Finding the biaxial strain in the (001) plane that gives Li2AlGaO4 (C2/m) the wanted band gap

This entry searches for the biaxial strain in the (001) plane at which the band gap of Li2AlGaO4 (C2/m) is 4.588 eV, allowing 0.010 eV. PBE calculations in FLEUR MaX-R8.1 supply the values. Runs are possible only at the following settings: 0, +1, +2 and +3 %.

Starting at +2 %, the calculation gives 4.444 eV. The value is too low, but one point does not show the direction. I try +3 % next, which gives 4.347 eV. That moved away from the target. Going the other way, to +1 %, gives 4.520 eV. A straight line through the last two runs reaches the target at about +0.2 %. The nearest available setting is 0 %, which gives 4.583 eV. This meets the target of 4.588 eV within the tolerance, which ends the search.